Tuning the in-plane stress of CeO2 (fluorite) by biaxial strain in the (001) plane

At which biaxial strain in the (001) plane does the in-plane stress of CeO2 (fluorite) come to 7.8 GPa, within 0.8 GPa? Calculations with PBEsol in VASP answer this. Runs are available only at the following settings: -2, -1, +1 and +2 %.

Starting at -2 %, the calculation gives -8.4 GPa. The value so far is too low. Since more stretching needs more tensile stress, the next setting to try is -1 %, and it gives -4.1 GPa.

From a straight line through the two latest results, the target should be reached at roughly +1.8 %. At +2 %, the nearest setting available, the result is 7.6 GPa. That is within the tolerance, so the search ends here.

Here is the full list of runs, kept in the order in which they were made.

| strain (%) | in-plane stress (GPa) |
|---|---|
| -2 | -8.4 |
| -1 | -4.1 |
| 2 | 7.6 |